The following question is considered: at which pressure is a change in volume per atom of −1.6 % obtained for ZrO2 (fluorite), within 0.1 %? It is answered by calculations with rigid-ion Morse in LAMMPS. The settings open to calculation are restricted to 2.5, 5, 7.5 and 10 GPa.

The first run, at 7.5 GPa, gives −2.3 %.
Because the value is too low and the direction of the required change is not yet known, a second calculation is performed at 5 GPa. The result is −1.6 %.
The deviation from the target of −1.6 % is within the tolerance, so the search stops here, after two runs in all.